We look for a crystal among 11 crystals with the fluorite structure with a mean nearest-neighbour distance of 2.556 Å, to within 0.030 Å. Each candidate is calculated separately, using r2SCAN+rVV10 in VASP. To guide the choice, here is the mean atomic mass of every candidate, known before the search.

```
candidate  mean atomic mass (u)
RuSi2                        52
MgF2                         21
CdF2                         50
ZrS2                         52
HfO2                         70
CO2                          15
CuN2                         31
WO2                          72
ZrO2                         41
ZrSe2                        83
PbF2                         82
```

In earlier results for crystals with the fluorite structure, the mean nearest-neighbour distance has mostly been larger where the mean atomic mass is higher, so the mean atomic mass serves as a guide for picking candidates. First up is RuSi2, with a result of 2.441 Å. The result is below the target. We move to a crystal with a higher mean atomic mass, HfO2 at 70 u, and obtain 2.176 Å. Against the rule of thumb, HfO2 takes us further from the target. Clearly other factors matter besides the mean atomic mass, so the search continues. Since the value is too low, we pick ZrSe2, whose mean atomic mass is higher at 83 u. The calculation gives 2.843 Å. That is too high, so the next candidate has a lower mean atomic mass: WO2, with 72 u. It gives 2.125 Å. A straight line through the last two results puts the target at a mean atomic mass of about 79 u. Of the candidates left, PbF2 comes nearest (82 u), and it gives 2.552 Å. This is the crystal the search was looking for.